Target: a lattice parameter a of 9.83 Å for AlIn4Sb5 (I-4), within 0.03 Å. The setting varied is share of Sb replaced by As, and each run uses PBE in VASP. No settings other than 0, 20, 60, 80 and 100 % are available for calculation.

First run: 9.91 Å at 60 %. This lies above the target, and one point gives no direction. A second run at 20 % returns 10.20 Å. By a linear estimate the target lies at about 71 %. The nearest setting is 80 %, and it returns 9.77 Å. No setting meets the target. 60 % and 80 % are neighbours, and 9.83 Å lies between their results, but neither is within the tolerance. The closest is 80 %, at 9.77 Å. A straight line between the two reaches 9.83 Å at about 71 %.